The target is a strain normal to the plane of -0.906 % (within 0.090 %) for Ru (hcp). Calculations with PBEsol in CP2K locate the required biaxial strain in the (0001) plane. The accessible settings are limited to -1.6, -0.8, +0.8 and +1.6 %.

The first run, at +0.8 %, gives -0.454 %. The value so far is too high. Since a crystal that is stretched in a plane usually gets thinner across it, the next run uses +1.6 % and gives -0.909 %. The result agrees with the target of -0.906 % within the tolerance, and the search is complete. The interpolated setting for exactly -0.906 % is about +1.595 %.